At which biaxial strain in the (001) plane does BaSc2ZrS4 (C2/m) reach a density of 4.102 g/cm³, within 0.004 g/cm³? MACE-MPA-0 calculations in MACE 0.3.16 answer this. Runs are possible only at -0.75, 0, +0.75 and +1.5 %.

At 0 %: 4.157 g/cm³. The current value is too high. As stretching a crystal usually lowers its density, +1.5 % is the setting to try next. It gives 4.099 g/cm³. The target of 4.102 g/cm³ is met within the tolerance, and the search stops here.